We seek the pressure at which ZrHf2SiSe8 (Amm2) has a volume per atom of 24.3 Å³, to within 0.1 Å³, and we use PBE+D3(BJ) in VASP to find it. The setting must come from the list 0, 0.5, 1 and 1.5 GPa, as these are the only values at which a run is possible.

The first run, at 0 GPa, gives 24.7 Å³.
The value so far is too high. Since pressure lowers the volume per atom, the next run moves to 1 GPa, which gives 23.9 Å³.
Drawing a straight line through the last two results, we expect the target at about 0.50 GPa. The nearest setting we can use is 0.5 GPa, which yields 24.3 Å³.
This lies within the tolerance, and the search ends after three runs.